## Matching a wanted band gap among crystals that contain germanium

Here the aim is to find, among 11 crystals that contain germanium, one with a band gap of 4.19 eV, within 0.10 eV. The calculations use vdW-DF-cx in SIESTA and cover one candidate at a time. Before these calculations, the structures were relaxed with PBE. The table below lists the mean atomic mass of each candidate. These values are already known.

```
candidate      structure  mean atomic mass (u)
Zr3Ge3N8            R-3m                    43
PdPtSiGe          Pmc2_1                   101
SiGeO4            C222_1                    27
CuAuGe2            P-3m1                   101
Ti3Co2NiSiGe2         Pm                    55
NbW4Si9Ge           I4mm                    77
SiGeO4            P2_1/c                    27
GeO2              C222_1                    35
GeSn2Te3           P-3m1                   115
Ti3Co2NiGe3         Amm2                    60
ZnGeN2            Pna2_1                    42
```

The choice is guided by earlier results. For crystals that contain germanium, those with a higher mean atomic mass mostly show a smaller band gap. The search begins with Zr3Ge3N8, which gives 1.10 eV. The value is too low. So the search moves to a lower mean atomic mass. The next candidate is SiGeO4 (C222_1) (27 u), which gives 4.14 eV. This is the crystal that was looked for. The search ends here.